The question is at which pressure the lattice parameter b of Si3Ge2SnC2 (Cm) reaches 3.114 Å, within 0.002 Å, and PET-OMat-S calculations in UPET are used to find it. The calculations can only be done at 0, 1.5, 3 and 6 GPa, not at values in between.

Starting at 0 GPa, the calculation yields 3.165 Å. Because pressure usually shortens the lattice parameters, a result that is too high points toward 1.5 GPa. Running that setting gives 3.154 Å. A linear estimate from the last two results points to roughly 7.0 GPa. Running at 6 GPa, the nearest setting to that, gives 3.115 Å. This is close enough to the target of 3.114 Å, and the search ends after three runs.